Using TM in VASP, we search for the share of Cd replaced by Mg that brings the volume per atom of CdS (zinc blende) to 24.9 Å³, accepting any result within 0.2 Å³. We can run the calculation at 0, 25, 50, 75 and 100 %, but not at settings between these values.

The search begins at 50 %, with a result of 23.7 Å³. The value is below the target. With only one point we cannot yet see the direction, so the next run was at 0 %, giving 25.2 Å³. Since the results at 0 % and 50 % bracket the target, we chose 25 %, which lies between them, and obtained 24.4 Å³. Settings 0 % and 25 % sit next to each other and their results enclose the target of 24.9 Å³. Neither is close enough to count. The nearer one is 0 %, which gave 25.2 Å³. Drawing a straight line between the two results, the target would be met at roughly 9 %.

For reference, all of these runs are collected in the following table in the order they were carried out.

| share replaced (%) | volume per atom (Å³) |
|---|---|
| 50 | 23.7 |
| 0 | 25.2 |
| 25 | 24.4 |